The density of RuAs2 (Pnnm) should come to 8.635 g/cm³, within 0.010 g/cm³. I searched for the biaxial strain in the (100) plane that does this, using PBEsol in VASP 6.6.1. Keep in mind that the settings are limited to -2.25, -1.5, -0.75 and 0 %.

The starting point was 0 %, which gave 8.381 g/cm³. So far the value is too low. Since stretching a crystal usually lowers its density, the next setting should be −0.75 %. It gives 8.463 g/cm³.

A straight line through the last two runs reaches the target at about −2.32 %. The nearest available setting is −2.25 %. It gave 8.631 g/cm³. This lies within the tolerance of the target. The search took three runs.